Determination of the number of layers at which CdCl2 (R-3m) attains a target electron affinity

For CdCl2 (R-3m), the number of layers giving an electron affinity of 4.084 eV, with a tolerance of 0.020 eV, was searched for. The calculations were carried out at the r2SCAN+D3(BJ) level using VASP. Structural relaxation had been performed with PBE+D3(BJ) before the calculations reported here. Calculations can be performed only at the following settings: 1, 2, 3 and 4 layers.

A first calculation was made at 2 layers, yielding 4.005 eV. With the value below the target and only one run available, a second point was required. At 4 layers, 4.134 eV was obtained. The runs at 2 layers and 4 layers lie on either side of the target. Accordingly, 3 layers was tried next, yielding 4.089 eV. The tolerance is met, and the search is concluded with three runs in total.